To find which of 10 crystals of the Cu3Au type reaches a density of 10.353 g/cm³ (within 0.500 g/cm³), I calculated candidates one after the other using AM05 in VASP. For guidance I had the mean atomic mass of all candidates already, as in this table.

```
candidate,mean atomic mass (u)
YPd3,102
YPb3,178
NiAu3,162
Au3Pd,174
YPt3,169
CaSn3,99
MnPt3,160
YNi3,66
Ti3Mn,50
YAl3,42
```

Among crystals of the Cu3Au type, a higher mean atomic mass has mostly gone with a higher density in earlier results. That steered which candidate I picked next.

I started with YPt3, which gave 16.803 g/cm³. Since the result was too high, I moved to a crystal with a lower mean atomic mass, YPd3 (102 u), and got 10.159 g/cm³. Since this is within the tolerance, this crystal is the answer, found after two runs.